# Identifying, among crystals of space group Cm, a crystal of given transverse speed of sound

Which of 10 crystals of space group Cm has a transverse speed of sound of 2.96 km/s, within 0.07 km/s, is determined by calculating the transverse speed of sound of one candidate at a time with PET-OMAD-S in UPET.

The mean atomic mass of each candidate is already known and is listed below.

| candidate | mean atomic mass (u) |
|---|---|
| W2GeSn3 | 132.74 |
| ZnCdHgTe3 | 126.86 |
| CaMgMo2N6 | 34.03 |
| AlGa3In2P6 | 54.30 |
| BeCd4Te3Se2 | 99.94 |
| Al3Ga3As2N4 | 41.33 |
| Si2Sn | 58.29 |
| Mg2Cd2SeS3 | 56.07 |
| CdPb4Te2Se3 | 143.33 |
| AlGaIn2P4 | 56.28 |

Among crystals of space group Cm, a higher mean atomic mass has in earlier results mostly gone with a lower transverse speed of sound, and the choice is made accordingly. The first candidate is W2GeSn3, with a calculated transverse speed of sound of 2.85 km/s. Since the value falls short of the target, the search moves to a lower mean atomic mass and takes ZnCdHgTe3 (126.86 u). Its result is 1.54 km/s. The result for ZnCdHgTe3 moved away from the target, contrary to the rule of thumb, so the mean atomic mass alone does not determine the outcome. The search continues. As the result lies below the target, AlGa3In2P6 is chosen next for its lower mean atomic mass of 54.30 u. It yields 3.03 km/s. This lies within the tolerance, which identifies this crystal as the one sought.